The aim is to identify, among 8 films with (11-20) faces, a crystal with an ionisation energy within 0.07 eV of 5.24 eV. The ionisation energy is obtained with HSE06@PBE in GPAW 26.7.0 for a single candidate at a time. Before these calculations, the structures were relaxed with a different method, PBEsol.

The band gap of each candidate, known from earlier calculations, is listed in the table below.

| candidate | crystal structure | film | band gap (eV) |
|---|---|---|---|
| LiNbS3(11-20) | R-3 | 12.3 Å | 2.03 |
| CdPbSeS(11-20) | R3m | 4.0 Å | 2.46 |
| Pb2TeSe(11-20) | R-3m | 8.9 Å | 1.37 |
| NaInSe2(11-20) | R-3m | 6.0 Å | 1.81 |
| Al2O3(11-20) | R3m | 6.0 Å | 5.82 |
| InAlN2(11-20) | R3m | 6.6 Å | 2.03 |
| SrZnCdAs2(11-20) | P3m1 | 8.6 Å | 1.20 |
| NaBiS2(11-20) | R-3m | 8.0 Å | 2.50 |

Within films with (11-20) faces, earlier calculations show that a higher ionisation energy mostly accompanies a larger band gap. Candidates are chosen with this in mind.

Starting with Pb2TeSe(11-20), one obtains an ionisation energy of 4.97 eV.

Since the value is too low, NaInSe2(11-20) is calculated next, its band gap (1.81 eV) being larger. The result is 5.28 eV.

The search thus ends with this crystal, whose value matches the target of 5.24 eV within the tolerance.